### The volume per atom of AlInP2 (P-4m2) as a function of strain along [001] under uniaxial stress

At which strain along [001] under uniaxial stress does AlInP2 (P-4m2) reach a volume per atom of 22.803 Å³, within 0.009 Å³? We answer this with PBEsol calculations in VASP. Runs can only be done at 0, +0.8, +1.6 and +2.4 %.

A first run at +2.4 % returns 22.921 Å³.

Next comes +0.8 %, chosen because stretching a crystal usually gives it more volume and the value so far is too high. This run gives 22.807 Å³.

Since this falls within the tolerance, no further run is needed.